Target mean nearest-neighbour distance of WMoS4 (P-6m2): scan over biaxial strain in the (0001) plane

The mean nearest-neighbour distance of WMoS4 (P-6m2) was to be brought to 2.397 Å, within 0.001 Å, by choice of the biaxial strain in the (0001) plane. The runs used PBE+D3(BJ) in GPAW. The set of settings was fixed in advance at -2, -1, 0, +1 and +2 %, so runs could be made at these values only.

The search began at +1 %, which gave 2.410 Å. Because stretching a crystal usually moves its atoms apart and the value so far was too high, the setting -1 % was tried next. It gave 2.397 Å. With this the target was reached within the tolerance. The search took two runs in total.